The search concerns 11 crystals of space group P6_3/mmc. The aim is to find one with a maximum atomic spin moment of 4.20 μB ± 0.20 μB, calculating the candidates one at a time with PBE+U in VASP. Earlier calculations give the volume per atom for every candidate. The values are as follows.

| candidate | volume per atom (Å³) |
|---|---|
| RbK2Mn3F9 | 16.29 |
| Mn2TlAgO4 | 14.09 |
| Li3Gd2Os | 19.90 |
| Ba3CrRu2O9 | 13.51 |
| K3Eu2AuAs2 | 34.14 |
| Cs2KMn2F9 | 18.75 |
| EuRh2Si | 17.75 |
| CsEuI3 | 53.07 |
| GaInNi2O5 | 11.92 |
| GdPd9P5 | 16.98 |
| Ba3FeIr2O9 | 13.82 |

In earlier results for crystals of space group P6_3/mmc, the volume per atom and the maximum atomic spin moment mostly rise together: a larger volume per atom comes with a larger maximum atomic spin moment. The search uses this.

K3Eu2AuAs2 is calculated first and gives a maximum atomic spin moment of 6.83 μB. A value above the target calls for a smaller volume per atom. The choice is GdPd9P5, whose volume per atom is 16.98 Å³, and its result is 6.96 μB. The value for GdPd9P5 went against the rule of thumb, away from the target. This shows that the volume per atom does not account for everything. The search carries on. To bring the value down, a candidate with a smaller volume per atom is taken: GaInNi2O5, at 11.92 Å³. The result is 1.69 μB. A linear estimate places the target at a volume per atom of about 14.33 Å³. Among those not yet calculated, Mn2TlAgO4 comes closest with 14.09 Å³. It yields 4.03 μB. This is the crystal sought. The search ends after four runs.